We screened 13 crystals that contain zinc for a minimum direct gap of 1.32 eV, within 0.08 eV, by calculating one candidate at a time with HSE06@PBE in GPAW. The crystal structures had been relaxed with PBE before these calculations.

The following table contains the mean atomic mass of all candidates, which was known in advance.

```
candidate            mean atomic mass (u)
Zn4TeSe3 (P-43m)                     78.3
CaZn2HgS4 (P3m1)                     62.5
MgZnSeS (Pmm2)                       50.2
Zn3Te2S (Cm)                         80.6
ZnGa4CdO8 (C2/m)                     41.8
MgZn5Te6 (Cm)                        93.1
ZnSn5Se6 (R3)                        94.4
MgZnSiGeO6 (R3)                      28.6
Zn2Ga2O5 (P6_3/mmc)                  38.9
ZnAl2S4 (spinel)                     35.4
Zn3Se2S (P3m1)                       64.4
Zn6TeS5 (Cm)                         56.7
Mg2Zn3Te4S (Cm)                      78.7
```

The selection relied on a trend observed earlier for crystals that contain zinc: where the mean atomic mass was higher, the minimum direct gap was mostly smaller.

The first candidate was CaZn2HgS4, with a calculated minimum direct gap of 1.86 eV. The value lay above the target, and the search moved to a higher mean atomic mass. The candidate Zn4TeSe3, with a mean atomic mass of 78.3 u, gave 1.83 eV. The result exceeded the target, so a candidate with a higher mean atomic mass was calculated next. For MgZn5Te6, with 93.1 u, the result was 1.96 eV. Against the expected tendency, MgZn5Te6 gave a value further from the target. The mean atomic mass was therefore not the only factor, and the search went on. As the result was too high, ZnSn5Se6 followed, with a higher mean atomic mass of 94.4 u. It gave 1.27 eV. This crystal was accordingly the one sought, and no further candidates were examined after four runs.